Question for this entry: which of the 12 crystals that contain hafnium reaches a mean nearest-neighbour distance of 1.8204 Å (within 0.0300 Å)? Each candidate gets its own MACE-MPA-0+D3(BJ) calculation in MACE. Known beforehand for all candidates: the mean atomic mass, as follows.

```
candidate           mean atomic mass (u)
Hf4Se3S5 (Cm)                         93
Hf3TiO8 (Immm)                        59
HfMnIrGe (F-43m)                     125
SrMgHfTiO6 (F-43m)                    43
ZrHf3Se8 (P-3m1)                     105
ZrHfSi2O8 (I-4)                       38
HfTiPb2O6 (P4/mmm)                    74
HfSO (P2_13)                          76
LiHf2CuSe5 (Cmcm)                     91
HfIn4Si2GeO14 (Cm)                    45
ZrHfTi2O8 (Cmm2)                      41
ZrHfO4 (Pnc2)                         56
```

Earlier results for crystals that contain hafnium show that those with a higher mean atomic mass mostly have a larger mean nearest-neighbour distance. I use this to choose the next candidate.

Starting with HfMnIrGe, I get a mean nearest-neighbour distance of 2.6926 Å. Too high. I moved to HfIn4Si2GeO14, whose mean atomic mass is lower (45 u), and got 1.8045 Å. This is within tolerance, so the search ends here after two runs.